What biaxial strain in the (001) plane puts the strain normal to the plane of SrTe (rock salt) at -0.242 %? Within 0.040 % is good enough. We try settings one by one with r2SCAN in VASP. The choices are -1.6, -0.8, +0.8 and +1.6 %. Those are the only settings we can run.

Start with -1.6 %. It comes out at 0.437 %.

The last value was too high. We know a crystal that is stretched in a plane usually gets thinner across it. That tells us the side to search. -0.8 % is next, and it gives 0.217 %.

A linear estimate from the last two runs says about +0.87 %. Closest available is +0.8 %. It gives -0.216 %.

Close enough to -0.242 %. We can stop.

To sum up, here are all the runs in the order we made them.

```
strain (%)  normal strain (%)
-1.6                    0.437
-0.8                    0.217
0.8                    -0.216
```